# Control of the elastic constant C33 of Sc2AlN3 (I4/mmm) by the strain along [001] under uniaxial stress

The task is to find the strain along [001] under uniaxial stress at which Sc2AlN3 (I4/mmm) has an elastic constant C33 of 249 GPa, within 8 GPa, using PBEsol in Quantum ESPRESSO. Calculations are available only at the following settings: 0, +1.5, +3 and +4.5 %.

A first run is made at 0 %. It gives 409 GPa. Because the first setting lay at the limit of the range and the value came out too high, only one side is left to search. The run at +1.5 % gives 349 GPa.

A straight line through the two latest runs gives about +4.0 %. Rounded to the nearest setting, +4.5 %, the run yields 245 GPa. This is within the tolerance, which ends the search after three runs.